Among 11 crystals of space group P3m1, a crystal with a density of 7.103 g/cm³, within 0.100 g/cm³, was sought. Candidates were calculated one after another with rev-vdW-DF2 in VASP.

The mean atomic mass was already known for every candidate, as listed below.

| candidate | mean atomic mass (u) |
|---|---|
| Al2In4Sb3N3 | 76.71 |
| GaGe2SbSe5 | 81.29 |
| HgGe2SnTe5 | 122.51 |
| Nb2PtSnSe8 | 94.28 |
| ScGaB2N4 | 24.04 |
| VMoSe3S | 69.31 |
| Al4B2P3N3 | 22.04 |
| Ti2SbAsTe5 | 103.38 |
| NbWSe2S2 | 83.13 |
| HfSnTe4 | 134.60 |
| MoSnPbC | 108.47 |

For crystals of space group P3m1, earlier results showed that the density was mostly higher where the mean atomic mass was higher. The search made use of this.

1. Nb2PtSnSe8 was calculated first and gave 6.818 g/cm³.
2. This was too low, so a crystal with a higher mean atomic mass came next: Ti2SbAsTe5, with 103.38 u. It gave 6.446 g/cm³.
3. Contrary to the rule of thumb, Ti2SbAsTe5 gave a result further from the target. The mean atomic mass evidently did not decide everything, and the search continued. A result that low called for a higher mean atomic mass. The next candidate, HgGe2SnTe5, with a mean atomic mass of 122.51 u, gave 7.092 g/cm³.

This crystal met the tolerance, and the search stopped after three runs.